Sought: the strain along [11-20] under uniaxial stress at which Ni2SbAs (P-6m2) has a Fermi velocity of 6.27 ×10⁵ m/s, within 0.02 ×10⁵ m/s. Calculations with r2SCAN in the unnamed plane-wave code. The available settings are limited to -1.5, 0, +1.5 and +3 %.

At +1.5 % the value is 6.16 ×10⁵ m/s. The value is too low, and the direction is not yet known. A second run at +3 % gives 6.01 ×10⁵ m/s.

A straight line through the last two runs reaches the target at about +0.4 %. The nearest available setting, 0 %, gives 6.28 ×10⁵ m/s. The search is complete after three runs, as this result lies within tolerance.